The question is which of 8 crystals of space group R3 has a band gap of 2.9 eV, within 0.1 eV. The band gap is calculated with PW91 in VASP, for one candidate at a time. Earlier calculations give the formation energy for every candidate. They are listed below.

| candidate | formation energy (eV/atom) |
|---|---|
| AlGa2InS6 | -0.64 |
| Al3InO6 | -2.70 |
| Sc2GaInO6 | -2.65 |
| Li2TaNbO6 | -2.69 |
| LiTaNbHO6 | -2.33 |
| Li2TaNbSe6 | -0.77 |
| Li2TaNbS6 | -0.96 |
| Ga3InO6 | -1.80 |

Earlier results for crystals of space group R3 show that those with a higher formation energy mostly have a smaller band gap. This guides the choice.

The search starts with Sc2GaInO6. It gives 3.1 eV.

This is too high. So the next candidate should have a higher formation energy. It is LiTaNbHO6, with a formation energy of -2.33 eV/atom. It gives 2.9 eV.

So this crystal meets the target of 2.9 eV. The search stops.